# Tuning the lattice parameter c of Co2NiRuSi8 (C2/m) by pressure

Target: a lattice parameter c of 6.665 Å for Co2NiRuSi8 (C2/m), within 0.007 Å. I vary the pressure and calculate with PBE, using VASP. I can only run the calculation at 0, 3, 6, 9 and 12 GPa.

Starting point 3 GPa. Result: 6.650 Å. The value so far is too low. Since pressure usually shortens the lattice parameters, I moved to 0 GPa, which gave 6.683 Å. The results for 0 GPa and 3 GPa lie on either side of 6.665 Å, and these two settings are neighbours. Both are outside the tolerance, so the search stops here. 3 GPa comes closest, with 6.650 Å. A linear estimate gives 1.6 GPa for the target.